Which crystal has a band gap of 0.7 eV, within 0.1 eV? There are 10 crystals of space group R3m to choose from. We calculate the band gap for one at a time, with r2SCAN+D3(BJ) in GPAW. Structure relaxation was done earlier, with r2SCAN. The mean atomic mass of each candidate is already known. It is listed below.

```
candidate  mean atomic mass (u)
MgSnBi2                   140.2
Ga2AsP                     61.3
Al2AsP                     40.0
Sn2AsP                     85.8
In2AsP                     83.9
CsIO3                      61.6
RbSe3Cl                    71.6
K4ZnAsP                    46.8
MgSnSb2                    96.6
KIO3                       42.8
```

To choose, we look at earlier results for crystals of space group R3m. There, a smaller band gap mostly goes with a higher mean atomic mass.

The search begins with CsIO3, which gives 3.4 eV. The value is above the target. The next candidate should have a higher mean atomic mass. We take MgSnBi2, whose mean atomic mass is 140.2 u. The result is 0.0 eV. We are too low. A crystal with a lower mean atomic mass should help. MgSnSb2 has 96.6 u and gives 0.0 eV. The value is below the target. The next candidate should have a lower mean atomic mass. We take RbSe3Cl, whose mean atomic mass is 71.6 u. The result is 1.1 eV. Fit a straight line to the last two results. The target then lies at a mean atomic mass of roughly 80.7 u. So we take In2AsP, whose mean atomic mass is 83.9 u. It gives 0.5 eV. The results so far and the search rule place the wanted mean atomic mass between 71.6 u and 83.9 u. None of the untried candidates has a mean atomic mass in that range. The closest result was that of In2AsP, at 0.5 eV. The search ends here after five runs.